# Minimum direct gap across crystals of three elements: looking for a match

I am searching 12 crystals of three elements for a minimum direct gap of 4.79 eV, within 0.10 eV, calculating one candidate at a time with PBE0@PBE in GPAW. Geometries: relaxed earlier with r2SCAN+rVV10, then kept fixed for these calculations. Candidates with their mean atomic mass, known in advance:

| candidate | structure | mean atomic mass (u) |
|---|---|---|
| W3MoO8 | P-6m2 | 64.6 |
| GaBN2 | Pmma | 27.1 |
| Ge7SnSe8 | Cm | 78.7 |
| Hg2MoO4 | C2/c | 80.2 |
| SrSnBr4 | P4/nmm | 87.7 |
| AlBN2 | Pmma | 16.5 |
| GaBN2 | Pmm2 | 27.1 |
| MgSnO2 | P4/nmm | 43.8 |
| MgSnSe2 | P4/nmm | 75.2 |
| MgSnS2 | P4/nmm | 51.8 |
| Hg2WO4 | C2/c | 92.7 |
| GaBN2 | P-62m | 27.1 |

From what I have seen before for crystals of three elements, the minimum direct gap tends to fall as the mean atomic mass rises. I pick candidates on that basis.

Candidate 1 is MgSnS2. Result: 2.31 eV. Below target. Next candidate: GaBN2 (Pmma), mean atomic mass 27.1 u, which is lower. It gives 4.39 eV. Too low. I moved to AlBN2, whose mean atomic mass is lower (16.5 u), and got 4.78 eV. This is within tolerance, so the search ends here after three runs.